## Which of the crystals of three elements has the minimum direct gap we want

Which of these 11 crystals of three elements has a minimum direct gap of 2.526 eV, within 0.100 eV? We find out by running LDA in GPAW on one candidate at a time. We don't relax the structures in these runs. That step uses PBEsol, a different method, and happens first. Here is the mean atomic mass for all the candidates, known before we begin:

```
candidate           mean atomic mass (u)
KSbF6 (Fm-3m)                         34
TaAlO4 (P2/c)                         45
Sr2TiO4 (I4/mmm)                      41
NbAlO4 (P2_12_12)                     31
ZrSnO4 (C2)                           46
Si3GeSn2 (I-4m2)                      66
Sr5As3H (P6_3/mcm)                    74
Zn4Te3Se (P-4m2)                      90
Ge2SnTe3 (P-3m1)                     108
K2SeBr6 (Fm-3m)                       71
GaAlAs2 (P3m1)                        62
```

Here the mean atomic mass helps us. For crystals of three elements, earlier results show that a higher mean atomic mass mostly means a smaller minimum direct gap, so we pick candidates accordingly.

The first candidate is Zn4Te3Se, which gives 1.007 eV. The result is below the target, so we go for a lower mean atomic mass. With Si3GeSn2, at 66 u, we get 0.215 eV. Here Si3GeSn2 pulls us away from the target, contrary to what mean atomic mass suggests. So mean atomic mass is not all that matters, and we continue. Since we're below the target, we try NbAlO4, with its lower mean atomic mass of 31 u. It gives 2.544 eV. This crystal fits 2.526 eV, and the search ends here after three runs.